Here is the question. Which of these 15 crystals that contain tin has a band gap of 1.32 eV, within 0.10 eV? We calculate the band gap one candidate at a time, with PBE in Quantum ESPRESSO.

Here is the formation energy of each candidate. We know these from earlier calculations.

| candidate | structure | formation energy (eV/atom) |
|---|---|---|
| SiSn2Pb | R3m | 0.2416 |
| CdSnO3 | Cm | -1.3589 |
| Ca2TiSnO6 | I4/m | -2.6145 |
| GeSn2N4 | Pm | 0.2874 |
| Zn4Ni5Sn | P4/mmm | -0.1721 |
| Cu2AuSn | F-43m | 0.0640 |
| Ca2TiSnO6 | R3m | -2.5510 |
| BaSrHfSnO6 | Pmmm | -2.7653 |
| GeSn | NiAs type | 0.1990 |
| Cs2RbSn3I9 | P-3m1 | -1.0655 |
| MgSnSb2 | Ima2 | -0.0532 |
| Sr2RuSnO6 | I4/m | -1.9408 |
| MgZnSnO4 | Pmma | -1.8608 |
| Ba3Hf2SnO9 | P4/mmm | -2.9718 |
| Ni3Sn2PCl | R3m | -0.2832 |

We can lean on earlier results for crystals that contain tin. In those, the band gap is mostly smaller where the formation energy is higher. So we pick candidates with that in mind.

We start with BaSrHfSnO6. The result is 3.17 eV. Above target. We go to Cs2RbSn3I9, with its higher formation energy of -1.0655 eV/atom, and get 0.46 eV. A linear estimate from the last two points says the formation energy should be about -1.6049 eV/atom. The closest remaining candidate is CdSnO3, with -1.3589 eV/atom. Its result is 0.36 eV. That is a step back. CdSnO3 moved away from the target, against the trend. So the formation energy alone does not decide it. We fell short. So we pick Ca2TiSnO6 (R3m), which has a lower formation energy of -2.5510 eV/atom. The result is 3.05 eV. Draw a straight line through the last two results. It puts the target at a formation energy of about -1.7843 eV/atom. Of the crystals left, MgZnSnO4 comes nearest, at -1.8608 eV/atom. It gives 1.28 eV. This is close enough to 1.32 eV. So this crystal is the one we wanted.